# Finding the strain along [0001] under uniaxial stress at which NbPt6Mo (P-6m2) reaches a target volume per atom

The question is at which strain along [0001] under uniaxial stress the volume per atom of NbPt6Mo (P-6m2) reaches 15.070 Å³, within 0.010 Å³. We answer it with PBEsol calculations in GPAW. Only -2, -1, 0, +1 and +2 % are possible settings for a run here.

Starting from 0 %, we obtain 15.190 Å³. The value so far is too high. Since stretching a crystal usually gives it more volume, the next setting to try is -2 %, and it gives 15.066 Å³. The result matches 15.070 Å³ within the tolerance, which ends the search after two runs.